### Worked example: the biaxial strain in the (100) plane at which SiO2 (I-4m2) reaches a given strain normal to the plane

Worked exercise: using PET-OMat-S+D3(BJ) in UPET, determine the biaxial strain in the (100) plane for which the strain normal to the plane of SiO2 (I-4m2) equals 0.6 % to within 0.1 %. The settings at which a run can be made are -1.5, -0.75, +0.75 and +1.5 %, and none besides.

The first run, at +1.5 %, gives -1.1 %. It is known that a crystal that is stretched in a plane usually gets thinner across it. With the present result too low, that points us towards +0.75 %, and the calculation there gives -0.6 %. From a linear estimate, about -1.05 % should hit the target. The closest available setting is -0.75 %, and its result is 0.6 %. The value is now close enough to 0.6 %, and no further runs are needed.